Minimum direct gap of WMoS4 (P-3m1) as a function of biaxial strain in the (0001) plane

Search over biaxial strain in the (0001) plane for WMoS4 (P-3m1). Target minimum direct gap: 3.357 eV ± 0.020 eV. Method PBE0@PBE, program GPAW. Structures were relaxed beforehand with PBE+D3(BJ). We can compute at -3, -2, -1 and 0 %, and at no setting in between.

Starting at -1 %: 3.049 eV.

The value falls short of the target. A probe at -3 % returns 3.346 eV.

The target is met within tolerance after two runs. No further runs.